**Matching a wanted mean nearest-neighbour distance in ZnCd2Te2Se (Imm2) by changing the biaxial strain in the (100) plane**

The task is to find the biaxial strain in the (100) plane at which ZnCd2Te2Se (Imm2) has a mean nearest-neighbour distance of 2.7123 Å, within 0.0020 Å. I use PBE calculations in VASP 6.6.1 for it. The available runs cover 0, +1, +2 and +3 %, with nothing in between.

The first result, at +2 %, is 2.7222 Å. So far the value comes out too high. I choose 0 % next because stretching a crystal usually moves its atoms apart, and it gives 2.7022 Å. The linear estimate from the last two runs puts the target at about +1.0 %. At +1 %, the closest setting I can use, the value is 2.7125 Å. That is within the tolerance, and the search stops here.